Which biaxial strain in the (001) plane gives MnRu2Si (Heusler) a Fermi velocity of 2.969 ×10⁵ m/s, to within 0.004 ×10⁵ m/s? Calculations with PBEsol in VASP 6.6.1 are used to find out. Consider only -1.5, 0, +1.5 and +3 %, since runs at any other setting are not possible here.

We begin at 0 % and obtain 3.000 ×10⁵ m/s. The first value lies above the target. A second run at +3 % is needed to find the direction, and it yields 2.949 ×10⁵ m/s. From the last two runs, a linear estimate gives +1.8 %. The run at the nearest setting, +1.5 %, yields 2.970 ×10⁵ m/s. Since this agrees with the target 2.969 ×10⁵ m/s within the tolerance, the search stops here.